Which strain along [001] under uniaxial stress gives Si3Ge3Sn2 (Cm) a volume per atom of 25.53 Å³, within 0.02 Å³? Each run is a PBE calculation in GPAW 26.7.0. Calculations can be done at -0.8, 0, +0.8 and +1.6 % only.

First run at 0 %: 25.32 Å³. The value so far is too low. Since stretching a crystal usually gives it more volume, the next setting is +1.6 %, which gives 25.52 Å³. That is near enough to 25.53 Å³, so the search ends after two runs.